### Density across crystals of space group P-3m1: search for a target value

The task was to identify, among 10 crystals of space group P-3m1, a crystal with a density of 8.5 g/cm³ ± 0.3 g/cm³. I calculated candidates one by one using PBEsol in Quantum ESPRESSO.

Known mean atomic mass of the candidates:

```json
[
  {"candidate": "Ca2TiNbSe6", "mean atomic mass (u)": 69},
  {"candidate": "CoCu3Sn4", "mean atomic mass (u)": 91},
  {"candidate": "In3Pt2", "mean atomic mass (u)": 147},
  {"candidate": "Y2InN3", "mean atomic mass (u)": 56},
  {"candidate": "KAu3Se2", "mean atomic mass (u)": 131},
  {"candidate": "Ba3SrNb2O9", "mean atomic mass (u)": 55},
  {"candidate": "LiAgSi2B2", "mean atomic mass (u)": 32},
  {"candidate": "MgZn2Au3", "mean atomic mass (u)": 124},
  {"candidate": "CaHg2Sb2", "mean atomic mass (u)": 137},
  {"candidate": "NbMo2", "mean atomic mass (u)": 95}
]
```

For crystals of space group P-3m1, earlier results show that a higher mean atomic mass mostly goes with a higher density, and I choose the next candidate on that basis.

Starting candidate: Ba3SrNb2O9, result 6.0 g/cm³. The result is below the target. Next came CoCu3Sn4, with a higher mean atomic mass of 91 u, which gave 8.5 g/cm³. With this result inside the tolerance, I have found the crystal, after two runs.